Target: a minimum direct gap of 1.310 eV for TiSi3C4 (P-4m2), within 0.005 eV. Setting: biaxial strain in the (001) plane. Method: PBE in GPAW. For this, the options are -2, -1, 0, +1 and +2 %, with nothing outside that list.

The search opens with a run at +2 %. The result is 1.401 eV. Run one used an extreme setting, and its value was too high. That leaves settings on one side only, and +1 % comes next, giving 1.382 eV. A linear estimate from the last two runs points to about -2.8 %. The closest setting we can use is -2 %, and it gives 1.308 eV. That falls within tolerance, which finishes the search in three runs.